**Searching crystals that contain iron for a target density of states near the Fermi level**

To determine which of 10 crystals that contain iron has a density of states near the Fermi level of 0.61 states/eV per atom (tolerance 0.03 states/eV per atom), successive SCAN calculations were performed in GPAW, one candidate at a time. All calculations were carried out on structures relaxed beforehand with PBE.

The mean atomic mass of every candidate is known in advance and is given in the following table.

```
candidate   structure  mean atomic mass (u)
Al3GaFeNi3       P4mm                  47.8
Al3FeNi3Ag       P4mm                  52.6
Mn3FeSi4           R3                  41.6
FeNi           P4/mmm                  57.3
FeNi        CsCl type                  57.3
VFeCoGe         F-43m                  59.6
FeGe         P6_3/mmc                  64.2
FePt           P4/mmm                 125.5
FePt        CsCl type                 125.5
ZnAl3FeNi3       P4mm                  47.3
```

The selection relied on a trend seen in earlier results for crystals that contain iron, in which a higher mean atomic mass usually accompanies a higher density of states near the Fermi level.

For the first candidate, ZnAl3FeNi3, the calculation gave 0.45 states/eV per atom.

With the result below the target, the search moved to FeGe, whose mean atomic mass is higher at 64.2 u, and obtained 0.80 states/eV per atom.

The result lies above the target. The next candidate, Al3GaFeNi3, has a lower mean atomic mass (47.8 u) and gave 0.54 states/eV per atom.

A straight line through the last two results places the target at a mean atomic mass of about 52.2 u. Of the remaining candidates, Al3FeNi3Ag (52.6 u) comes closest, and it gave 0.56 states/eV per atom.

The result lies below the target. The next candidate, FeNi (P4/mmm), has a higher mean atomic mass (57.3 u) and gave 0.60 states/eV per atom.

As the value lies within the tolerance, this is the crystal sought, found after five runs.